The share of In replaced by Al needed for a given lattice parameter a of YSc2In2N5 (C2/m)

For YSc2In2N5 (C2/m), the task is to find the share of In replaced by Al at which the lattice parameter a comes to 5.44 Å, give or take 0.01 Å. The runs were done with r2SCAN in VASP. Keep in mind that we can only run the calculations at 0, 25, 50, 75 and 100 %, so the answer has to be one of those settings.

At 50 %, the starting point, the result is 5.54 Å. That is too high, and one run alone does not tell which way to go, so the second run is at 100 %. It gives 5.42 Å. Now the target is caught between 50 % and 100 %, so 75 % comes next. It gives 5.44 Å. Since this is within the tolerance, the search is finished, with three runs in total.